The task is to find, among 12 crystals that contain rhodium, one with an entropy at 298 K of 25.8 J/(K·mol of atoms), to within 0.6 J/(K·mol of atoms). Each candidate is calculated separately with PBEsol in Quantum ESPRESSO 7.5. Values of the volume per atom for all candidates, known from earlier calculations, are given here.

```
candidate           volume per atom (Å³)
Al4RhIr3 (Im-3m)                    13.3
YRh (CsCl type)                     19.4
ScAlRh2 (P4/mmm)                    14.5
HfRh3 (Cu3Au type)                  14.7
Li2GaRh (F-43m)                     12.9
AlRh (CsCl type)                    13.1
BaRh2P2 (I4/mmm)                    19.2
Au3Rh (Cu3Au type)                  16.1
Al2CuRh (P4/mmm)                    13.0
TiRh3 (Cu3Au type)                  13.7
Al4Rh3Ir (Im-3m)                    13.2
CuRhO2 (R-3m)                       11.5
```

To choose among the candidates, we use what earlier results for crystals that contain rhodium show: a larger volume per atom mostly comes with a higher entropy at 298 K.

The first candidate is Au3Rh, with an entropy at 298 K of 42.8 J/(K·mol of atoms). That is too high, so the next candidate has a smaller volume per atom: CuRhO2, with 11.5 Å³. It gives 19.8 J/(K·mol of atoms). A linear estimate from the last two results places the target near a volume per atom of 12.7 Å³. The closest remaining candidate is Li2GaRh, at 12.9 Å³. It gives 25.8 J/(K·mol of atoms). This crystal meets the target of 25.8 J/(K·mol of atoms), and the search stops after three runs.